To find the share of In replaced by Al at which the band gap of ScIn3O6 (R3) comes to 3.1 eV (within 0.1 eV), I did a series of PBEsol calculations with VASP. Runs are possible at 0, 33.3, 50, 83.3 and 100 % and at no setting in between.

At 100 %, the first result was 5.1 eV. After the first result came back too high at an end of the range, the search could only go one way. 83.3 % was next in line and returned 4.2 eV.

Going by a straight line through the last two points, about 63 % should hit the target. The nearest setting, 50 %, gave 3.1 eV. This lands close enough to the target of 3.1 eV, and the search ended after three runs.